Question: at which biaxial strain in the (001) plane does Ba2LaTaO6 (C2/m) reach a density of 7.32 g/cm³, to within 0.01 g/cm³? The answer comes from PBEsol calculations run in VASP. The available runs cover -2, -1, 0, +1 and +2 %, and nothing in between or beyond.

The search begins at 0 %, with a result of 7.17 g/cm³.

The value so far is too low. Since stretching a crystal usually lowers its density, the next setting to try is -2 %, which gives 7.32 g/cm³. This is close enough to the target of 7.32 g/cm³, and the search ends after two runs.